The aim of this part of the work was to locate the share of Se replaced by N for which the maximum gap near the Fermi level of MgZnSe2 (Cm) equals 1.58 eV within a tolerance of 0.03 eV. The calculations were carried out with LDA in CP2K. Prior to these calculations, the crystal structures were relaxed with PBEsol. Since runs are possible only at 0, 6.25, 12.5 and 25 %, the answer is restricted to these values.

Starting at 6.25 %, we obtain 1.50 eV.

With the value below the target and only one run available, we probed the dependence with a calculation at 0 %, which gives 1.57 eV. This is close enough to the target of 1.58 eV to fall within the tolerance, which ended the search.